Calculations with PET-OMat-S in UPET are used to determine the strain along [010] under uniaxial stress at which the transverse strain of Zr2HfVN4 (Pmm2) equals -0.27 %, within a tolerance of 0.05 %. Only the settings -2.4, -1.2, +1.2 and +2.4 % can be used in the calculations.

We begin at -1.2 % and obtain 0.27 %.

Because the current value is too high and a crystal that is stretched in one direction usually shrinks across it, the setting is moved accordingly. The run at +1.2 % gives -0.24 %.

The result falls within the tolerance, and the search stops after two runs.